The question here is which of 8 films that contain indium has an electron affinity of 2.0 eV, within 0.1 eV. The electron affinity is calculated one candidate at a time with PBE0 in the unnamed code. The crystal structures used here had been relaxed beforehand with PBEsol.

The following table lists the band gap of each candidate, taken from earlier calculations.

```
candidate          crystal structure    film  band gap (eV)
GaIn3N4(11-20)                   R3m   8.6 Å            2.0
ScInN2(010)                       Cm   8.9 Å            2.9
InAs(110)                zinc blende  19.4 Å            1.6
Sc2AlInN4(11-20)                R-3m   7.9 Å            2.3
ScZnInO4(11-20)                  R3m   8.5 Å            4.2
YScInN3(11-20)                  P3m1  10.0 Å            2.6
Sc3InN4(11-20)                  R-3m   8.0 Å            2.1
AlIn4Sb2P3(11-20)                R3m   8.6 Å            2.3
```

For films that contain indium, previous results indicate that the electron affinity is mostly smaller where the band gap is larger. This trend is used to choose candidates. Starting with Sc3InN4(11-20), we obtain an electron affinity of 2.4 eV. This is too high, so a crystal with a larger band gap is next: Sc2AlInN4(11-20), whose band gap is 2.3 eV. It gives 2.4 eV. Since the value is too high, the next candidate is YScInN3(11-20), with a larger band gap of 2.6 eV. Its result is 1.9 eV. This crystal therefore meets the requirement, which completes the search.